For BN (zinc blende), the biaxial strain in the (001) plane giving a lattice thermal conductivity at 300 K of 999.5 W/(m K) within 20.0 W/(m K) is searched for, using PBEsol as implemented in ABINIT. The settings considered here are restricted to -1.5, 0, +1.5 and +3 %.

Starting at 0 %, the calculation gives 901.6 W/(m K). This value is too low, and a single run does not show in which direction to proceed, so a second run is made at -1.5 %. It gives 1009.0 W/(m K).

This lies within the tolerance, and the search was concluded after two runs. An exact value of 999.5 W/(m K) would correspond, by interpolation between the runs, to roughly -1.37 %.